## Searching over share of Zr replaced by Hf for a target density in ZrPb2 (P2_1/m)

Our question: at what share of Zr replaced by Hf does the density of ZrPb2 (P2_1/m) reach 12.07 g/cm³, within 0.10 g/cm³? We answer it with r2SCAN calculations in the unnamed plane-wave code. The answer must come from the settings we can actually run. Those are 0, 25, 50, 75 and 100 %, and only those.

The first run is at 75 %. It gives 12.57 g/cm³. The result lies above the target. One run gives no direction, so we test 100 %. That gives 13.10 g/cm³. A linear estimate gives about 51 %. We pick 50 %, the closest available setting. The run gives 12.05 g/cm³. This is close enough to the target of 12.07 g/cm³. We stop here.